The target is a mean nearest-neighbour distance of 3.23 Å for TlPbI3 (cubic perovskite), with a tolerance of 0.01 Å. We vary the pressure and compute each setting with rVV10 in VASP. The setup permits runs at 0, 2, 4 and 6 GPa. No intermediate or further settings enter the calculation.

At 6 GPa, the first calculation yields 3.18 Å. The current value is too low. Since pressure usually brings the atoms closer together, the search moves to 2 GPa, which gives 3.31 Å. From a linear estimate through the last two points, the target lies at about 4.5 GPa. At the nearest setting, 4 GPa, we find 3.24 Å. This is close enough to the target of 3.23 Å, and the protocol ends after three runs.